Which of 11 crystals of space group R-3m has a density of 10.955 g/cm³, within 0.300 g/cm³? The density is calculated with SevenNet-l3i5 in SevenNet, one candidate at a time. For all candidates, the mean atomic mass is known in advance:

```json
[
  {"candidate": "NbCu", "mean atomic mass (u)": 78.2},
  {"candidate": "Hf2SiGe3N8", "mean atomic mass (u)": 51.1},
  {"candidate": "Ca4ZnO5", "mean atomic mass (u)": 30.6},
  {"candidate": "YInN2", "mean atomic mass (u)": 57.9},
  {"candidate": "Al4C", "mean atomic mass (u)": 24.0},
  {"candidate": "AgAsSe2", "mean atomic mass (u)": 85.2},
  {"candidate": "K4HgP2", "mean atomic mass (u)": 59.8},
  {"candidate": "CoNi6Pt", "mean atomic mass (u)": 75.8},
  {"candidate": "AlAuO2", "mean atomic mass (u)": 64.0},
  {"candidate": "CuRu3", "mean atomic mass (u)": 91.7},
  {"candidate": "Zr2CO", "mean atomic mass (u)": 52.6}
]
```

The choice is guided by earlier results for crystals of space group R-3m, in which a higher mean atomic mass mostly comes with a higher density.

1. Our first choice is Al4C, and its density is 2.009 g/cm³.
2. To bring the value up, we pick a crystal whose mean atomic mass is higher: CuRu3, at 91.7 u. The result is 11.010 g/cm³.

The search is therefore complete after two runs, and this crystal is the answer.